Which of 10 crystals of three elements has a minimum direct gap of 1.650 eV, within 0.100 eV? Candidates are calculated one by one with HSE06@PBE in GPAW 26.7.0. All structures were relaxed with PBE before these calculations. Known mean atomic mass for each candidate:

```
candidate     structure  mean atomic mass (u)
LaOF       half-Heusler                 57.97
HfGeTe4          Cmc2_1                126.92
Ge5SnN8            R-3m                 42.42
WMoO6              P4mm                 46.97
Mg3Se2S           I-4m2                 43.82
CaZrO3               Cm                 35.86
MgCd3Te4           P3m1                108.99
Mg2CdO3           I-4m2                 34.84
MgCd3Se4           Amm2                 84.68
Cs2PdC2           P-3m1                 79.25
```

Among crystals of three elements, earlier results link a higher mean atomic mass to a smaller minimum direct gap in most cases. The search uses this to pick the next candidate.

Run 1, LaOF: 7.231 eV. The result is above target, so HfGeTe4, with a higher mean atomic mass of 126.92 u, is next. It gives 1.026 eV. A straight line through the last two results puts the target at a mean atomic mass of about 119.99 u. Closest remaining: MgCd3Te4 (108.99 u), giving 1.621 eV. Target met. This crystal ends the search after three runs.